Among 10 crystals that contain silicon, we search for one with a mean nearest-neighbour distance of 1.95 Å, within 0.04 Å, calculating each candidate in turn with rVV10 in VASP.

The mean atomic mass of every candidate is already known, as the table below lists.

| candidate | structure | mean atomic mass (u) |
|---|---|---|
| Si4GeC3 | P3m1 | 27.6 |
| SiGe2 | I-4m2 | 57.8 |
| SiSeS | P2/m | 46.4 |
| Si2CO6 | C2 | 18.2 |
| Zn2SiGeSe6 | R3 | 70.5 |
| LaSi2 | P4_332 | 65.0 |
| TaSi4Ge2C3 | P3m1 | 47.5 |
| CoNiSi | Pnma | 48.6 |
| SiPbSb2 | R3m | 119.7 |
| TiSi2O6 | C2 | 22.2 |

Among crystals that contain silicon, a higher mean atomic mass mostly goes with a larger mean nearest-neighbour distance, according to earlier results. The search uses this to pick its next candidate.

The search starts with SiGe2. Its mean nearest-neighbour distance is 2.46 Å.

To bring the value down, we try TiSi2O6, with a mean atomic mass of 22.2 u, which is lower. It returns 1.66 Å.

A linear estimate from the last two results points to a mean atomic mass near 35.1 u. The closest candidate left is Si4GeC3, at 27.6 u, which yields 1.97 Å.

With that, the search finds its crystal and ends.